The task is to pick out, among 11 crystals that contain scandium, one with a band gap of 4.51 eV, within 0.20 eV. Each candidate is calculated in turn with PBE in CP2K 2026.2.

Each candidate's volume per atom has been calculated before, and those values are collected below.

```
candidate   structure  volume per atom (Å³)
ScCuSO           Pmm2                15.025
Na3ScAs2         Cmmm                30.329
ScAl3      Cu3Au type                17.287
LuScAl2O6       P-3m1                11.090
La2ScAlO6         R-3                12.357
LuSc3N          Pm-3m                19.719
ScOs2        P6_3/mmc                16.612
RbK2ScCl6       Fm-3m                34.735
ScBiO3           P3m1                14.035
ScAlO3            R3c                10.025
Sc2AlN3         P-3m1                10.484
```

Earlier results for crystals that contain scandium offer a useful guide: among them, a larger volume per atom mostly goes with a smaller band gap. That pattern shapes the choice of which candidate to try. The calculation begins with RbK2ScCl6 and returns 4.06 eV. That is too low, so the next candidate should have a smaller volume per atom: Na3ScAs2, with 30.329 Å³. It gives 0.00 eV. Contrary to the rule of thumb, Na3ScAs2 lands further from the target, a reminder that the volume per atom does not tell the whole story. The search continues from here. Since the value is below the target, the search moves to a crystal with a smaller volume per atom, namely La2ScAlO6 (12.357 Å³), which gives 4.53 eV. That is within the tolerance, so this crystal is the one the search was looking for, found after three runs.